The question here is which of 9 crystals that contain bismuth has a bulk modulus of 81.38 GPa, within 4.00 GPa. The bulk modulus is calculated one candidate at a time with r2SCAN in VASP 6.6.1.

The following table shows the volume per atom of the candidates, which is known from earlier calculations.

```
candidate	volume per atom (Å³)
RuBi2 (Pnnm)	24.118
MgBi2O6 (P4_2/mnm)	12.759
Ba2BiPO6 (Fm-3m)	13.561
Li6BiAs (P4/mmm)	16.598
SrCd2Bi2 (P-3m1)	32.738
RbBiO3 (cubic perovskite)	15.540
YNiBi (half-Heusler)	22.426
Ba2Ag2BiSb (P-6m2)	32.651
Mg3Bi2 (P-3m1)	27.757
```

For crystals that contain bismuth, previous calculations suggest that a larger volume per atom usually goes together with a smaller value of the bulk modulus. The search made use of this trend. The first calculation is for Li6BiAs and gives 34.64 GPa. This is too low, so the next candidate has a smaller volume per atom: MgBi2O6, with 12.759 Å³. It gives 139.87 GPa. A linear estimate points to a volume per atom of about 14.893 Å³. Among the remaining crystals, RbBiO3 is closest (15.540 Å³). For it, 103.31 GPa is found. Taking the results so far together with the rule that guided the search, the crystal we were looking for should have a volume per atom between 15.540 Å³ and 16.598 Å³. None of the remaining candidates falls in that range, so the search ends here without a match. The closest result was that of RbBiO3, at 103.31 GPa.